The task is to find, among 17 iridium-doped crystals, one with a gap between filled and empty levels of 1.2 eV within 0.1 eV. Each candidate is calculated in turn with HSE06 in the unnamed plane-wave code. For each candidate, earlier calculations provide the distance to the site's neighbours:

\begin{tabular}{lrrr}
\hline
candidate & crystal structure & defect & mean distance to neighbours (Å) \\
\hline
SnO2 & P4\_2/mnm & Ir-doped, cell of 24 atoms & 2.01 \\
Ta2O5 & C2/c & Ir-doped, cell of 28 atoms & 1.96 \\
Si3N4 & P6\_3/m & Ir-doped, cell of 42 atoms & 1.96 \\
SiO2 & rutile & Ir-doped, cell of 48 atoms & 1.93 \\
LiLa2FeO6 & R-3 & Ir-doped, cell of 40 atoms & 1.94 \\
Si2N2O & Cmc2\_1 & Ir-doped, cell of 60 atoms & 1.93 \\
ZrO2 & P4\_2/nmc & Ir-doped, cell of 48 atoms & 1.99 \\
BaNi2As2O8 & R-3 & Ir-doped, cell of 52 atoms & 1.84 \\
Al2O3 & R-3c & Ir-doped, cell of 40 atoms & 2.03 \\
CdS & zinc blende & Ir-doped, cell of 32 atoms & 2.39 \\
Al2Ru & Fddd & Ir-doped, cell of 48 atoms & 2.65 \\
SnS & Pnma & Ir-doped, cell of 32 atoms & 2.38 \\
GaSb & zinc blende & Ir-doped, cell of 32 atoms & 2.54 \\
TaNO & C2/m & Ir-doped, cell of 36 atoms & 2.00 \\
ZnTe & zinc blende & Ir-doped, cell of 32 atoms & 2.63 \\
HfO2 & P4\_2/nmc & Ir-doped, cell of 24 atoms & 2.00 \\
MoO3 & P2\_1/c & Ir-doped, cell of 32 atoms & 1.85 \\
\hline
\end{tabular}

To choose the next candidate, use the trend seen earlier for iridium-doped crystals: those with a larger distance to the site's neighbours mostly have a smaller gap between filled and empty levels. For Ir-doped Al2O3, the first candidate, the calculation gives 5.4 eV. Too high. Next is Ir-doped ZnTe, chosen for its larger distance to the site's neighbours of 2.63 Å, and it gives 1.1 eV. This is the crystal that was looked for, so the search ends here.